Finding the biaxial strain in the (0001) plane that gives Sc2AlBiO6 (R3) the wanted in-plane stress

Goal: the biaxial strain in the (0001) plane that brings the in-plane stress of Sc2AlBiO6 (R3) to -7.8 GPa, within 0.8 GPa. Each run is a calculation with PET-MAD-S 1.6 in UPET 0.3.1. Runs are possible only at the following settings: -2, -1, +1 and +2 %.

I start at -1 %, which gives -4.0 GPa. The value so far is too high. Since more stretching needs more tensile stress, the next run moves to -2 %, which gives -8.1 GPa. This lies within the tolerance of the target, so the search ends here.